This entry searches 12 crystals of four elements for a transverse speed of sound of 3.554 km/s, within 0.080 km/s. Each candidate is calculated in turn with PET-OMat-S in UPET. For each candidate, the mean nearest-neighbour distance is known from earlier calculations. The values follow.

\begin{tabular}{lrr}
\hline
candidate & structure & mean nearest-neighbour distance (Å) \\
\hline
MnNi5PtRu & Immm & 2.537 \\
Ga3In2As3P2 & Cm & 2.466 \\
Sr2GaSbO6 & Fm-3m & 2.160 \\
TiTaCrN3 & P3m1 & 2.112 \\
Al3NiPtIr & P4mm & 2.574 \\
AlIn2BiAs2 & Cm & 2.614 \\
SrEuMg4Sb4 & P2/m & 2.983 \\
Hf2Ni8AsP3 & Amm2 & 2.313 \\
Sr2MnFeO6 & P4/mmm & 2.099 \\
ScAlGa2N4 & P-42m & 1.959 \\
HfTiNb2Ge8 & C222 & 2.663 \\
LiLaPbP2 & Pmmm & 2.726 \\
\hline
\end{tabular}

Among crystals of four elements, those with a larger mean nearest-neighbour distance mostly have a lower transverse speed of sound. The search uses this as a guide. Starting with LiLaPbP2 gives 1.715 km/s. This is too low. A crystal with a smaller mean nearest-neighbour distance is next: ScAlGa2N4, with 1.959 Å. It gives 4.094 km/s. A straight line through the last two results puts the target at a mean nearest-neighbour distance of about 2.133 Å. Of the candidates left, TiTaCrN3 comes nearest, with 2.112 Å. It gives 3.509 km/s. The crystal meets the target. No further candidates are needed.